Among 12 crystals of space group P4/mmm, we want the one whose Debye temperature lies within 10.0 K of 365.9 K. We calculate the Debye temperature for one candidate at a time with PBEsol, using VASP.

We already have the mean atomic mass for all candidates, as listed here.

```
candidate	mean atomic mass (u)
NiPd	83
Rb2PtCl4	73
In2TeSe	109
Ba2SnPbO6	70
Re3W	186
VIr	122
TaVC2	64
Co2NiPt	93
LaSnPb2	168
TiTaW2	149
CaMg2SbN	45
Ta2WMo3	139
```

In earlier results for crystals of space group P4/mmm, candidates with a higher mean atomic mass mostly showed a lower Debye temperature. That trend guides the selection here.

Starting with NiPd, we obtain 392.9 K. Too high. We move to a crystal with a higher mean atomic mass, namely Co2NiPt (93 u), which gives 445.5 K. Co2NiPt went the wrong way, contrary to the rule of thumb. Clearly the mean atomic mass does not decide everything here, and we carry on. Since the value is too high, the next choice is VIr, whose mean atomic mass of 122 u is higher. It yields 418.4 K. A straight line through the last two results suggests a mean atomic mass near 178 u. Re3W, at 186 u, is the nearest remaining candidate and yields 335.7 K. The last two results, joined by a straight line, indicate a mean atomic mass of about 163 u. The next candidate is therefore LaSnPb2, whose mean atomic mass of 168 u is closest, and the calculation gives 178.3 K. With LaSnPb2, the value moved further from the target, which the rule of thumb did not predict. Mean atomic mass alone is not enough, so we keep searching. To bring the value up toward the target, we try a lower mean atomic mass. Ta2WMo3, at 139 u, gives 372.7 K. This crystal meets the target of 365.9 K within the tolerance, so it is the one we were looking for, found after six runs.